**Screening films with (001) faces that contain oxygen for a given electron affinity**

Candidates: 12 films with (001) faces that contain oxygen. Wanted: an electron affinity of 2.2 eV, allowing 0.1 eV. Each is calculated in turn with PBE in the unnamed plane-wave code.

The candidates and their mean nearest-neighbour distances, known from earlier runs:

```json
[
  {"candidate": "SiGeO4(001)", "crystal structure": "P2_1", "film": "7.1 Å", "mean nearest-neighbour distance (Å)": 1.6342},
  {"candidate": "RbBiO2(001)", "crystal structure": "C2/c", "film": "12.6 Å", "mean nearest-neighbour distance (Å)": 2.2854},
  {"candidate": "MgO(001)", "crystal structure": "rock salt", "film": "17.0 Å", "mean nearest-neighbour distance (Å)": 2.1214},
  {"candidate": "HfGeO4(001)", "crystal structure": "I4_1/a", "film": "8.0 Å", "mean nearest-neighbour distance (Å)": 1.8502},
  {"candidate": "Mg2ZnO3(001)", "crystal structure": "Immm", "film": "4.5 Å", "mean nearest-neighbour distance (Å)": 2.0955},
  {"candidate": "MoPbO4(001)", "crystal structure": "I4_1/a", "film": "15.4 Å", "mean nearest-neighbour distance (Å)": 1.9162},
  {"candidate": "FeSiO3(001)", "crystal structure": "C2/c", "film": "5.0 Å", "mean nearest-neighbour distance (Å)": 1.7115},
  {"candidate": "MnMoO4(001)", "crystal structure": "P2/c", "film": "7.5 Å", "mean nearest-neighbour distance (Å)": 1.8397},
  {"candidate": "SrMoO4(001)", "crystal structure": "I4_1/a", "film": "12.2 Å", "mean nearest-neighbour distance (Å)": 1.9153},
  {"candidate": "Si2GeO6(001)", "crystal structure": "–", "film": "8 Å, Ge at the surface", "mean nearest-neighbour distance (Å)": 1.7725},
  {"candidate": "In2MoO6(001)", "crystal structure": "P4_2/mnm", "film": "19.3 Å", "mean nearest-neighbour distance (Å)": 1.9777},
  {"candidate": "WPbO4(001)", "crystal structure": "I4_1/a", "film": "12.3 Å", "mean nearest-neighbour distance (Å)": 1.9234}
]
```

Guide for the search: among films with (001) faces that contain oxygen, the mean nearest-neighbour distance and the electron affinity have mostly moved in opposite directions in earlier results, a larger mean nearest-neighbour distance going with a smaller electron affinity.

1. Started with HfGeO4(001). Its electron affinity comes out at 4.0 eV.
2. Going to a larger mean nearest-neighbour distance because the value is too high: Mg2ZnO3(001), mean nearest-neighbour distance 2.0955 Å, result 3.5 eV.
3. Too high, so next a crystal with a larger mean nearest-neighbour distance: RbBiO2(001) (mean nearest-neighbour distance 2.2854 Å), which gives 2.2 eV.

This is the crystal sought (target 2.2 eV). Search stopped after three runs.